**Setting the strain along [001] under uniaxial stress to reach a chosen uniaxial stress in ZrO2 (Pca2_1)**

We want to find the strain along [001] under uniaxial stress at which the uniaxial stress of ZrO2 (Pca2_1) reaches -2.812 GPa, within 0.500 GPa. We answer this with calculations using PBE in VASP. Only the following settings are possible for the runs: -1.6, -0.8, +0.8 and +1.6 %.

The first run is at +1.6 %. It gives 4.950 GPa.
The value so far is too high. We know that more stretching needs more tensile stress. So the next run used -0.8 %. It gave -2.485 GPa.
This result is within the tolerance. The search took two runs in total.